Sought here is the biaxial strain in the (111) plane that gives CaS (rock salt) a birefringence of 0.0001 within 0.0010. The values come from PBE in Quantum ESPRESSO 7.5. At settings other than -1.2, 0, +1.2 and +2.4 %, no runs can be done.

Starting at +1.2 % yields -0.0090.

Since the value is too low and a single run cannot tell the direction, 0 % is tried next, giving 0.0000.

The target of 0.0001 is met within the tolerance, and the search is complete after two runs.